We want to know at which pressure the band gap of Sc2AlIn3N6 (Pmm2) comes to 0.981 eV, allowing a deviation of 0.010 eV. Calculations with PBEsol in Quantum ESPRESSO give the answer. The runs can only be made at the following settings: 0, 2, 4 and 8 GPa.

The first run, at 0 GPa, gives 0.915 eV. The first run was made at an extreme setting, and the result was below the target. This leaves settings on one side only. We therefore try 4 GPa next and obtain 1.058 eV. A linear estimate from the last two runs puts the target near 1.8 GPa. The nearest setting we can use is 2 GPa. It gives 0.988 eV. With this result close enough to 0.981 eV, the search ends after three runs.